I wanted to find, among 8 crystals of space group P-4m2, one with a band gap of 0.685 eV give or take 0.060 eV. Each candidate was calculated in turn with HSE06 in VASP 6.6.1. The structures were relaxed beforehand with PBEsol, not with the method used for these values. The table below gives the known mean atomic mass of each candidate.

```
candidate	mean atomic mass (u)
CsLiSnN2	57.3
InBP2	46.9
Ga2SbAs	84.0
Pt2NCl	109.9
Al3InP4	40.0
NbAlO4	30.6
GaAgSe2	83.9
InAgSe2	95.2
```

I chose the next candidate using a trend from earlier results: for crystals of space group P-4m2, a higher mean atomic mass mostly means a smaller band gap.

1. For Al3InP4, my first candidate, the band gap is 2.248 eV.
2. This is too high, so a crystal with a higher mean atomic mass is next: Ga2SbAs, with 84.0 u. It gives 0.671 eV.

So this is the crystal I was looking for.